Finding the pressure that gives HfTi2NiSi4 (Pm) the wanted change in volume per atom

Question: which pressure brings the change in volume per atom of HfTi2NiSi4 (Pm) to -7.483 %, within 0.400 %? We use PBEsol calculations in CP2K to find out. The available settings are 5, 10, 15 and 20 GPa. No other values can be used.

Run 1 is at 5 GPa. We get -4.065 %. The result of the first run, at an end setting, is too high. This leaves settings on one side only. So 10 GPa is the next choice. It gives -7.442 %. This lies within the tolerance. The search took two runs.